In this example we had 10 crystals that contain lead and wanted to find one with a formation energy of −1.277 eV/atom, within 0.080 eV/atom. We calculated the formation energy with MACE-MPA-0 in MACE 0.3.16, one candidate at a time.

We began by looking up the volume per atom of each candidate, which earlier calculations had already provided. These values are collected here.

```
candidate    structure  volume per atom (Å³)
LaPbBi2         P4/mmm                 31.60
Sn2Pb4P2O13       Imm2                 12.94
Pb5Te4Se          R-3m                 34.33
HfSnPb2O6         P4mm                 14.42
TaPb2BiO6          R-3                 15.62
HfPbO3             R3m                 14.67
MgAu2Sn2Pb         R3m                 25.57
BaRu2PbO6         Imm2                 13.15
BaZr2PbS6       P4/mmm                 25.34
Ti3SnPb2O9      P4/mmm                 12.48
```

We used a trend seen in earlier results for crystals that contain lead: those with a larger volume per atom mostly had a higher formation energy. This guided which candidate we picked.

1. We started with MgAu2Sn2Pb. Its formation energy was −0.261 eV/atom.
2. This was too high, so next we chose a crystal with a smaller volume per atom: TaPb2BiO6, whose volume per atom is 15.62 Å³. It gave −1.900 eV/atom.
3. We were below the target. Following the rule of thumb, we tried BaZr2PbS6, whose volume per atom of 25.34 Å³ is larger. The result was −1.325 eV/atom.

Its result fell within the tolerance of the target, and we ended the search after three runs.